The bulk modulus is to be calculated, candidate by candidate, for 9 crystals of space group P-6m2 until one matches 96.0 GPa within 8.0 GPa. All runs use PET-OMat-S in UPET. The candidates and their volume per atom, as obtained in earlier calculations, are:

```
candidate,volume per atom (Å³)
CoNi4Cu5,11.2
Fe3Ge2,13.7
Hf2W2CN3,11.2
Mn6SnBi,13.8
Fe7Ru,10.8
NbMo2CN2,10.5
Al2NiAg,14.6
Ni4HgGe,13.1
Sr2Cd5Pt5,21.8
```

Guided by earlier results for crystals of space group P-6m2, in which the bulk modulus is mostly lower where the volume per atom is larger, the search proceeds accordingly.

The search begins with Hf2W2CN3. Its calculated bulk modulus is 287.7 GPa. To lower the result, the search moves to a larger volume per atom with Sr2Cd5Pt5 (21.8 Å³), which gives 81.1 GPa. The value is too low. Next comes Mn6SnBi, with a smaller volume per atom of 13.8 Å³, giving 136.8 GPa. The value is too high. Next comes Al2NiAg, with a larger volume per atom of 14.6 Å³, giving 96.3 GPa. This crystal meets the target of 96.0 GPa within the tolerance, so the search stops here.